### Finding the strain along [100] under uniaxial stress that gave VW2Si6 (Immm) a set volume per atom

The question was at which strain along [100] under uniaxial stress the volume per atom of VW2Si6 (Immm) came to 13.220 Å³, within 0.010 Å³. This was answered by r2SCAN calculations in VASP. Settings available for the runs: -0.8, 0, +0.8 and +1.6 %. Nothing in between could be run.

Run 1 was made at 0 % and gave 13.150 Å³. Since the value was too low and stretching a crystal usually gives it more volume, the setting was moved to +0.8 %. That run gave 13.199 Å³. The last step went the right way but not far enough, so the next run was at +1.6 %, further on. It gave 13.250 Å³. Between the neighbouring settings +0.8 % and +1.6 % the result crossed the target, 13.220 Å³, but neither run landed within the tolerance. Best result: +0.8 %, giving 13.199 Å³. A straight-line estimate placed the target near +1.13 %.